Of 14 crystals with the rock-salt structure, I want the one whose density is 4.820 g/cm³, within 0.300 g/cm³. Calculations with vdW-DF-cx in SIESTA are done for one candidate at a time.

The candidates and their known mean atomic masses are:

```
candidate,mean atomic mass (u)
LuSe,127
CaS,36
PbSe,143
CuSe,71
CdTe,120
AgBr,94
SnO,67
YSe,84
MgS,28
NaBr,51
HfB,95
PbS,120
MgO,20
MgSe,52
```

The choice is guided by earlier results for crystals with the rock-salt structure. In these, crystals with a higher mean atomic mass mostly also have a higher density. First candidate: MgS, with a density of 2.596 g/cm³. Since the value is too low, a higher mean atomic mass is needed. SnO has 67 u and gives 6.773 g/cm³. A linear estimate from the last two results gives a mean atomic mass of about 49 u. The closest remaining candidate is NaBr (51 u). Its result is 3.163 g/cm³. The last two results, on a straight line, call for a mean atomic mass near 58 u. MgSe comes closest with 52 u and gives 4.086 g/cm³. Summary after four runs: the search found no crystal. With 4.820 g/cm³ as the target, the search rule and the results in hand place the wanted mean atomic mass between 52 u and 67 u, and no remaining candidate has a value there. The closest result was 4.086 g/cm³, for MgSe.